### Search over biaxial strain in the (100) plane for a target mean nearest-neighbour distance in CaSO4 (Cmcm)

To find the biaxial strain in the (100) plane at which the mean nearest-neighbour distance of CaSO4 (Cmcm) comes to 1.6537 Å within 0.0005 Å, we ran optB88-vdW calculations in SIESTA. Calculations could be set up at -0.5, 0, +0.5 and +1 % and at no other settings.

Starting at -0.5 %, we obtained 1.6506 Å. Because stretching a crystal usually moves its atoms apart and the last result was too low, the next setting followed directly: 0 %. Its run gave 1.6536 Å. This was close enough to 1.6537 Å, which ended the search after two runs.